## Finding a crystal with a given gap between filled and empty levels among point defects in crystals that contain hafnium

r2SCAN calculations in VASP 6.6.1, done one candidate at a time, are used to find which of 16 point defects in crystals that contain hafnium has a gap between filled and empty levels within 0.080 eV of 3.053 eV. For each candidate, the change in volume per atom is available from earlier calculations:

```
candidate  crystal structure                      defect  change in volume (%)
Hf3N4                  I-43d  Sb-doped, cell of 28 atoms                   1.7
HfCu2Te3                C2/m  Zn-doped, cell of 24 atoms                   0.8
ZrHf2SnO8               Pmmm  La-doped, cell of 24 atoms                   4.8
ZrHfSi2O8              P-4m2                     6.25% N                   0.3
Mg2Hf3O8              P6_3mc  Cu-doped, cell of 26 atoms                  -0.4
Ba2HfO4               I4/mmm  Lu-doped, cell of 35 atoms                   1.4
MgHfIn2O6              P-3m1  Sb-doped, cell of 40 atoms                   2.1
ZrHfO4                Pmn2_1  Ti-doped, cell of 24 atoms                  -2.5
HfSiO4              I4_1/amd                    16.7% Al                   1.2
HfTiO4               P-42_1m   N-doped, cell of 24 atoms                   1.1
HfSn3O8                 C222                     12.5% N                   1.7
Zr2HfTiO8                I-4  Fe-doped, cell of 48 atoms                  -0.3
HfGe5N8                  I-4  Al-doped, cell of 28 atoms                   0.2
BaHf2PbO6               Pmm2                     4.17% N                   0.6
HfTi3O8                 C222  Cl-doped, cell of 36 atoms                   2.3
HfVO4                 Pmn2_1  Sb-doped, cell of 24 atoms                   2.4
```

The choice is guided by earlier results for point defects in crystals that contain hafnium, in which a larger change in volume per atom mostly goes with a smaller gap between filled and empty levels. BaHf2PbO6 with 4.17% N is the first candidate. Its result is 0.970 eV. This is too low, so we move to a crystal with a smaller change in volume per atom: Cu-doped Mg2Hf3O8, with -0.4 %. It gives 0.347 eV. Contrary to the rule of thumb, Cu-doped Mg2Hf3O8 takes us away from the target. More than the change in volume per atom is at play, so the search continues. Since the result is below the target, the next candidate should have a smaller change in volume per atom. We choose Ti-doped ZrHfO4 (-2.5 %), which gives 3.101 eV. This crystal meets the target within the tolerance, and no further candidates need to be checked.